### Tuning the density of ZnTe (zinc blende) by share of Zn replaced by Hg

We searched for the share of Zn replaced by Hg that brought the density of ZnTe (zinc blende) to 5.7 g/cm³, to within 0.1 g/cm³, using PET-OMAD-S calculations in UPET. Only a fixed set of settings was available for the simulations: 0, 25, 50, 75 and 100 %.

The first run, at 25 %, gave 6.4 g/cm³.

Too high, and with only one point the direction was unknown. A second run at 0 % gave 5.7 g/cm³.

This matched 5.7 g/cm³ closely enough, and the search was complete.